# A wanted elastic constant C11 among crystals that contain carbon

Among 16 crystals that contain carbon, we seek one whose elastic constant C11 is 196.65 GPa, to within 10.00 GPa. Runs in UPET with PET-OMat-S give the elastic constant C11 candidate by candidate. The formation energy of each candidate is known from earlier calculations and appears below.

| candidate | structure | formation energy (eV/atom) |
|---|---|---|
| Si2C | Fd-3m | 0.68 |
| Ge4C | I-4m2 | 0.42 |
| Nb2C | CdI2 type | -0.50 |
| Ge7C5 | R3 | 0.54 |
| Mn3InC | Pm-3m | -0.05 |
| ScTl3C3 | P6_3/mmc | 1.05 |
| HgRu3C | Pm-3m | 0.39 |
| Zr2Hf2CN3 | R3m | -1.63 |
| ZrHf2C2N | P3m1 | -1.32 |
| Ti4V2CN | P-3m1 | -0.59 |
| ScGa3C3 | P-6m2 | 0.60 |
| ZrNbCN | I4_1md | -1.09 |
| ZrNb3Mo2C3 | P3m1 | -0.40 |
| Ni6Cu2C | Fm-3m | 0.00 |
| ZnAl3C3 | R3m | 0.15 |
| HfNb2C | P6_3/mmc | -0.31 |

In crystals that contain carbon, a higher formation energy usually comes with a lower elastic constant C11, according to earlier results. The search relies on this.

The search begins with ZrNbCN, whose elastic constant C11 is 547.47 GPa. That is too high, so the next candidate has a higher formation energy: ScTl3C3, at 1.05 eV/atom. It gives 174.86 GPa. By a straight line through the last two results, the target lies near a formation energy of 0.92 eV/atom. Closest among those left is Si2C with 0.68 eV/atom, and it gives 193.91 GPa. The result matches the target of 196.65 GPa within the tolerance. This is the crystal the search looks for.